Selection from crystals that contain antimony by minimum optical phonon frequency

Calculations with r2SCAN (VASP 6.6.1) were run on one candidate after the other to find which of 12 crystals that contain antimony has a minimum optical phonon frequency of 66.12 cm⁻¹, with a tolerance of 2.00 cm⁻¹.

The volume per atom of each candidate, known from earlier calculations, is listed in the following table.

| candidate | volume per atom (Å³) |
|---|---|
| Al4Bi2SbP (P3m1) | 28.462 |
| B4Sb2AsP (P3m1) | 15.380 |
| TiCoSb (half-Heusler) | 16.719 |
| KIn3Sb2Te2 (P-4m2) | 39.745 |
| AlIn3SbP3 (Amm2) | 26.521 |
| GaIn2Sb3 (P3m1) | 33.171 |
| AlGa3SbP3 (Amm2) | 22.385 |
| AlGa3Sb4 (P3m1) | 29.025 |
| In7Au4Sb (P-43m) | 24.145 |
| BeSnSb2 (I-42d) | 28.259 |
| PdSb2 (Pa-3) | 23.134 |
| Al3SbAs2 (I-4m2) | 24.968 |

In earlier results for crystals that contain antimony, a larger volume per atom usually came with a lower minimum optical phonon frequency. Candidates were selected with this in mind.

1. The first candidate is Al4Bi2SbP, with a calculated minimum optical phonon frequency of 32.21 cm⁻¹.
2. Below target. Next is In7Au4Sb, chosen for its smaller volume per atom (24.145 Å³), with the result 48.27 cm⁻¹.
3. Joining the last two results by a straight line gives an estimated volume per atom of about 19.347 Å³, and TiCoSb, with 16.719 Å³, is the closest candidate left. Its result is 237.03 cm⁻¹.
4. A straight line through the last two results puts the target at a volume per atom of about 23.443 Å³. Of the remaining candidates, PdSb2 comes nearest (23.134 Å³) and gives 66.73 cm⁻¹.

This matches 66.12 cm⁻¹ within the tolerance, and the search ends with this crystal.